## Screening of crystals of space group P3m1 for a target minimum optical phonon frequency

Calculations with optB88-vdW in SIESTA 5.4.2 were performed for one candidate at a time, to identify which of 13 crystals of space group P3m1 has a minimum optical phonon frequency of 49.78 cm⁻¹ within 5.00 cm⁻¹. Earlier calculations give the following values of the volume per atom for the candidates.

| candidate | volume per atom (Å³) |
|---|---|
| MoSeS | 19.712 |
| Ga3InSe2S2 | 25.499 |
| MgZnO2 | 12.186 |
| YScAlN3 | 11.612 |
| LaYO3 | 15.198 |
| GaInAsP | 25.451 |
| ZrSeS | 24.441 |
| ZrHfSeS3 | 23.123 |
| ZnHgSe2 | 26.475 |
| NaInBr4 | 29.095 |
| GaInP2 | 24.071 |
| CdHgS2 | 26.797 |
| HfSeS | 23.966 |

Within crystals of space group P3m1, earlier results link a larger volume per atom to a lower minimum optical phonon frequency in most cases. The candidates were chosen on this basis.

The calculation for GaInP2, taken first, yields 59.04 cm⁻¹. Too high. Moving to a larger volume per atom, the next candidate is GaInAsP (25.451 Å³), which yields 52.61 cm⁻¹. With this result within the tolerance, the search is complete. It required two runs.